This search sought the strain along [001] under uniaxial stress giving BaSrZr2O6 (Amm2) a density of 5.885 g/cm³, within 0.007 g/cm³. All runs used PBEsol with the unnamed code. Runs were possible only at -2.4, -1.2, 0, +1.2 and +2.4 %.

Run 1 was made at 0 % and gave 5.817 g/cm³.

The last value came out too low. As stretching a crystal usually lowers its density, the appropriate side was clear, and −2.4 % produced 5.882 g/cm³.

The result fell inside the tolerance, so no further runs were made. The search took two runs.